Which of 12 crystals of three elements has a minimum direct gap of 1.371 eV, within 0.100 eV? We calculate the minimum direct gap for one candidate at a time, using r2SCAN+D3(BJ) in VASP 6.6.1. Before these calculations, the structures had been relaxed with a different method, PBEsol. The mean atomic mass of each candidate is already known. It is listed below.

| candidate | mean atomic mass (u) |
|---|---|
| NaInO2 (R-3m) | 42.45 |
| MgZnO2 (P3m1) | 30.42 |
| SiGeSn2 (R3m) | 84.53 |
| Al6GaN7 (R3m) | 23.55 |
| ZnHgSe2 (P6_3mc) | 105.98 |
| AlIn4P5 (R3m) | 64.11 |
| In2Si2O7 (C2/m) | 36.16 |
| CsInSe3 (P2_1/c) | 96.93 |
| LaAlO3 (Cmcm) | 42.78 |
| Sn2CO6 (C222) | 38.38 |
| AlIn3N4 (R3m) | 53.43 |
| Si5PbC6 (P3m1) | 34.97 |

Among crystals of three elements, a higher mean atomic mass mostly goes with a smaller minimum direct gap. This is known from earlier results. It guided my choice. First we calculate In2Si2O7. It gives 3.570 eV. The result is above the target. The next candidate should have a higher mean atomic mass. We choose SiGeSn2, at 84.53 u. It gives 0.249 eV. From the last two results, a straight line suggests a mean atomic mass near 68.19 u. We take AlIn4P5, whose mean atomic mass is 64.11 u. The result is 1.458 eV. This result is within the tolerance, so the search is over. This is the crystal we wanted.